Out of 10 crystals with the zinc-blende structure, I looked for one with a width of the top valence band of 2.53 eV, within 0.07 eV. Each candidate was calculated in turn using PBE in the unnamed plane-wave code. Values of the shortest interatomic distance from earlier calculations are available for all the candidates and are listed in the table.

```
candidate,shortest distance (Å)
AlSb,2.696
BeTe,2.452
BeSe,2.242
ZnS,2.357
MgTe,2.819
CuI,2.632
AgI,2.870
BeS,2.111
CdSe,2.683
ZnSe,2.482
```

For crystals with the zinc-blende structure, earlier results suggest that a larger shortest interatomic distance usually goes with a smaller width of the top valence band. This trend helped to decide which candidate to try next. The calculation for MgTe, the first candidate, gives 1.39 eV. The result falls short of the target, so BeTe was chosen for its smaller shortest interatomic distance (2.452 Å). It gives 3.12 eV. The last two results give a linear estimate of about 2.577 Å for the shortest interatomic distance. Among those left, CuI comes nearest at 2.632 Å, and its result is 1.47 eV. Based on a straight line through the last two results, the shortest interatomic distance needed is about 2.516 Å. The closest remaining candidate is ZnSe (2.482 Å), giving 2.50 eV. As this falls within the tolerance, this crystal is the one sought, and no further crystals were examined.